Calculations with PBEsol in CP2K are used to find the biaxial strain in the (0001) plane at which the volume per atom of YScGaN3 (P3m1) comes to 11.1 Å³, within 0.1 Å³. Calculations can be carried out only at the following settings: -3.6, -2.4, -1.2 and 0 %.

A first run was made at 0 %, giving 11.7 Å³. It is known that stretching a crystal usually gives it more volume. As the current value is too high, -1.2 % is chosen for the next run, and a value of 11.5 Å³ is obtained.

A straight line through the last two runs reaches the target at about -3.6 %. The nearest available setting, -3.6 %, was run next and gave 11.1 Å³. This agrees with the target of 11.1 Å³ within the tolerance. The search is therefore completed, after three runs.

A summary of all runs is given below, arranged in the order of their execution.

| strain (%) | volume per atom (Å³) |
|---|---|
| 0 | 11.7 |
| -1.2 | 11.5 |
| -3.6 | 11.1 |